Screening crystals with the Heusler structure for a chosen value of the maximum zone-centre phonon frequency without LO shift

The question here is which of 11 crystals with the Heusler structure has a maximum zone-centre phonon frequency without LO shift of 330.0 cm⁻¹, within 7.0 cm⁻¹. The maximum zone-centre phonon frequency without LO shift is calculated for one candidate at a time with PBE in GPAW.

Earlier calculations give the volume per atom of each candidate, as listed below.

<table>
<tr><th>candidate</th><th>volume per atom (Å³)</th></tr>
<tr><td>NbAlFe2</td><td>12.961</td></tr>
<tr><td>NbAlW2</td><td>16.229</td></tr>
<tr><td>LuInCu2</td><td>17.711</td></tr>
<tr><td>MgCd2Ag</td><td>20.029</td></tr>
<tr><td>Al2AgPd</td><td>15.435</td></tr>
<tr><td>RbNaAu2</td><td>30.356</td></tr>
<tr><td>LiGa2Pd</td><td>14.823</td></tr>
<tr><td>Mg2MnIn</td><td>19.935</td></tr>
<tr><td>TaNbMo2</td><td>16.822</td></tr>
<tr><td>LiInAg2</td><td>18.247</td></tr>
<tr><td>MnRh2Ge</td><td>14.111</td></tr>
</table>

Within crystals with the Heusler structure, earlier results show that the maximum zone-centre phonon frequency without LO shift is mostly lower where the volume per atom is larger. This tendency guides the selection.

First, TaNbMo2 is calculated, giving a maximum zone-centre phonon frequency without LO shift of 238.4 cm⁻¹.

The result is too low, so the next candidate should have a smaller volume per atom: NbAlFe2, at 12.961 Å³, which gives 333.4 cm⁻¹.

Here the tolerance is met, and this crystal is the one that was looked for.